At which pressure does the density of Sc2Ge2O7 (C2/m) reach 4.430 g/cm³, within 0.020 g/cm³? Calculations with HSE06 in VASP 6.6.1 are used to find it. The choice of setting is restricted to 0, 3, 6, 9 and 12 GPa.

A first calculation at 0 GPa yields 4.195 g/cm³.

Value too low. The correction follows from the fact that pressure raises the density, so 6 GPa is run next and gives 4.353 g/cm³.

The last two results, joined by a straight line, reach the target at about 8.9 GPa. At 9 GPa, the nearest available setting, the result is 4.430 g/cm³.

This matches the target within tolerance. Three runs in total.